### A search over the pressure for a target mean nearest-neighbour distance of Ba2ZrTiO6 (P4/mmm)

For Ba2ZrTiO6 (P4/mmm), the mean nearest-neighbour distance depends on the pressure. The aim is a mean nearest-neighbour distance of 2.1736 Å, within 0.0020 Å. We calculate it with PET-OMat-S in UPET. Runs are possible at 0, 2, 4, 6 and 8 GPa, and at no other setting.

At 8 GPa, the starting point, the value is 2.1669 Å. The current value is too low. We recall that pressure usually brings the atoms closer together. This points to 6 GPa as the next setting, and the calculation gives 2.1744 Å. The target of 2.1736 Å is thus met. The search required two runs. An interpolation between the runs places the exact value of 2.1736 Å at about 6.21 GPa.